## The strain along [001] under uniaxial stress at which LiBO2 (P2_1/c) reaches a set band gap

The target is a band gap of 7.60 eV for LiBO2 (P2_1/c), with a tolerance of 0.01 eV. The setting varied is the strain along [001] under uniaxial stress. Each run uses HSE06@PBE in GPAW 26.7.0. The structures used here come from an earlier relaxation with PBEsol. Calculations are available only at -2.25, -1.5, -0.75 and 0 %.

The first run is at 0 %. It gives 7.45 eV. The first run used an extreme setting. Its value was too low. Only settings on one side remain. The next run uses −0.75 %. It gives 7.51 eV. The value moved toward the target but did not reach it. A run further on, at −1.5 %, gives 7.58 eV. The last step went the right way but not far enough. The next run is at −2.25 %, further on. It gives 7.64 eV. Settings −2.25 % and −1.5 % are neighbours. One result lies above 7.60 eV, the other below it. Both are outside the tolerance. The closer result belongs to −1.5 % and is 7.58 eV. A linear estimate places the target at about −1.75 %.